Among 14 films with (100) faces, we look for a density of states near the Fermi level of 0.431 states/eV per atom. A deviation of up to 0.030 states/eV per atom is accepted. Candidates are calculated one by one with LDA, using the unnamed code. The table lists the mean nearest-neighbour distance for each candidate. These values come from earlier calculations.

```
candidate         crystal structure                     film  mean nearest-neighbour distance (Å)
Ir5Ru(100)                     C2/m                    8.8 Å                                2.639
TiTaSi2(100)                      –  10 Å, Ti at the surface                                2.538
NiPtSiGe(100)                  P2_1                   10.8 Å                                2.322
TaRe(100)                      Cmmm                    7.9 Å                                2.619
Cu3Pt(100)                     P2/m                   12.6 Å                                2.453
TiGe2(100)                     Fddd                    7.4 Å                                2.521
TaNbN2(100)                    Imm2                    5.8 Å                                2.086
Al6CuIrMo(100)                 I4mm                    8.0 Å                                2.466
ZrHfC(100)                   Pmn2_1                   10.0 Å                                2.186
ZrTi2Ta3Si6(100)                  –  10 Å, Zr at the surface                                2.553
YIr2Si2(100)                 I4/mmm                   10.0 Å                                2.475
Si2Pb3C(100)                  I-4m2                    4.1 Å                                2.399
Li2FeNiO4(100)                I-4m2                    3.9 Å                                1.859
TiW(100)                       Cmmm                    7.8 Å                                2.595
```

In films with (100) faces, mean nearest-neighbour distance and density of states near the Fermi level mostly rise together: a larger mean nearest-neighbour distance goes with a higher density of states near the Fermi level. Earlier results show this, and we use it here.

1. The first candidate is Al6CuIrMo(100). Its density of states near the Fermi level comes out at 0.495 states/eV per atom.
2. Too high. We move to a smaller mean nearest-neighbour distance and pick Si2Pb3C(100), whose mean nearest-neighbour distance is 2.399 Å. This gives 0.159 states/eV per atom.
3. A straight line through the last two results reaches the target at a mean nearest-neighbour distance near 2.453 Å. The closest candidate still left is Cu3Pt(100) (2.453 Å), which gives 0.445 states/eV per atom.

That matches the target. The search stops here.